This search goes through 13 crystals of space group R3m to find one with an effective electron mass of 0.50 mₑ within 0.03 mₑ. The calculations use LDA in VASP, one crystal at a time. The table below gives the minimum direct gap of the candidates, as obtained in earlier calculations.

| candidate | minimum direct gap (eV) |
|---|---|
| Al3In2As5 | 0.57 |
| Al3Ga2Sb5 | 0.56 |
| Cs2In2Br3F3 | 2.79 |
| ZrSiC2 | 0.94 |
| Mg3BeHg3S7 | 0.54 |
| RbKIBr | 3.66 |
| GaInGeO4 | 1.67 |
| ScNbCo2Bi2 | 1.13 |
| ZrGe2SnO6 | 2.74 |
| BaSrZr2O6 | 3.30 |
| BaSrTi2O6 | 1.87 |
| MgZn3HgS5 | 0.94 |
| BaSrHf2O6 | 3.60 |

Earlier results for crystals of space group R3m show that those with a larger minimum direct gap mostly have a larger effective electron mass. This guides the choice of the next candidate.

For ScNbCo2Bi2, the first crystal calculated, the result is 0.93 mₑ.

This is too high, so a crystal with a smaller minimum direct gap is next: Mg3BeHg3S7, whose minimum direct gap is 0.54 eV. It gives 0.13 mₑ.

This is too low, so a crystal with a larger minimum direct gap is next: ZrSiC2, whose minimum direct gap is 0.94 eV. It gives 0.48 mₑ.

The search is complete after three runs, with this crystal as the result.